Let's find, for LiI (rock salt), the pressure at which the density is 4.430 g/cm³, allowing 0.030 g/cm³ either way. The calculations are done with PBE in VASP 6.6.1. Here the choice is fixed in advance: a run is possible at 0, 1, 2, 3 and 4 GPa and at no other setting.

At 0 GPa, the first calculation comes out at 4.081 g/cm³. So far the result is too low. We know that pressure raises the density. That points us to 1 GPa, which comes out at 4.271 g/cm³. If the change were linear, the target would be at about 1.8 GPa. Nearest to that is 2 GPa, and the run there gives 4.436 g/cm³. Close enough to 4.430 g/cm³, and the search ends after three runs.

To keep track, the table below lists every run in the order we made them.

| pressure (GPa) | density (g/cm³) |
|---|---|
| 0 | 4.081 |
| 1 | 4.271 |
| 2 | 4.436 |